### A target maximum zone-centre phonon frequency without LO shift among crystals of three elements

Among 11 crystals of three elements, we look for a maximum zone-centre phonon frequency without LO shift of 559 cm⁻¹ with a tolerance of 20 cm⁻¹. The maximum zone-centre phonon frequency without LO shift of each candidate is calculated with LDA in GPAW, one at a time.

Each candidate's mean nearest-neighbour distance is known from earlier calculations. The values are:

| candidate | structure | mean nearest-neighbour distance (Å) |
|---|---|---|
| YPtBi | half-Heusler | 2.8514 |
| GeSiC2 | P-6m2 | 1.8184 |
| TaSi3Ge4 | P-43m | 2.4194 |
| LaLuN2 | P4/mmm | 2.4857 |
| Ga2SbP | P-4m2 | 2.4472 |
| SrTiO3 | R3m | 2.0696 |
| TaNbSb2 | Imm2 | 2.7481 |
| Au4BrN | P-43m | 2.0558 |
| GaIn2As3 | I-4m2 | 2.5301 |
| HfGeO4 | I-4m2 | 1.9157 |
| Ti2RuMo | P4/mmm | 2.6395 |

For crystals of three elements, earlier results give a useful rule: when the mean nearest-neighbour distance is larger, the maximum zone-centre phonon frequency without LO shift is mostly lower. The choice below follows this rule.

Starting with YPtBi, we obtain 169 cm⁻¹. This is too low, so the next candidate should have a smaller mean nearest-neighbour distance. We take TaSi3Ge4, whose mean nearest-neighbour distance is 2.4194 Å. It gives 363 cm⁻¹. Linear estimate: a mean nearest-neighbour distance of about 1.9829 Å. Nearest candidate left: HfGeO4, with 1.9157 Å. Result: 765 cm⁻¹. Linear estimate from the last two results: mean nearest-neighbour distance about 2.1738 Å. The nearest remaining candidate, SrTiO3 at 2.0696 Å, gives 558 cm⁻¹. This result is within the tolerance, so this is the crystal being sought.